Our question: among 10 crystals that contain lanthanum, which one has a maximum atomic spin moment of 4.16 μB, to within 0.09 μB? Each candidate is calculated separately with PBE+U in GPAW 26.7.0. Before these calculations, the crystal structures had been relaxed with a different method, PBEsol.

The following table collects the density of states near the Fermi level of each candidate from earlier calculations.

```
candidate,DOS within 0.2 eV of the Fermi level (states/eV per atom)
La2MnFeO6 (R-3),0.213
La2VCoS6 (P4/mmm),0.214
La2AlFeO6 (P4/mmm),0.031
La2VCoSe6 (P4/mmm),0.354
LaFeO3 (cubic perovskite),0.126
La2TiFeO6 (P4/mmm),0.217
LaTi2FeO6 (I-42m),0.379
KLaHfFeO6 (F-43m),0.131
La2VCoO6 (P4/mmm),0.327
CaLaCo2O6 (Fm-3m),0.824
```

Among crystals that contain lanthanum, earlier results show that the maximum atomic spin moment is mostly smaller when the density of states near the Fermi level is higher. This guides our choice of candidate.

1. Our first calculation is for La2TiFeO6, with a result of 3.98 μB.
2. We are below the target, so we go to La2MnFeO6, whose density of states near the Fermi level of 0.213 states/eV per atom is lower. This gives 4.04 μB.
3. To bring the value up toward the target, we try LaFeO3, with a lower density of states near the Fermi level of 0.126 states/eV per atom. The result is 4.20 μB.

We are now close enough to the target of 4.16 μB, and this crystal is the one we wanted.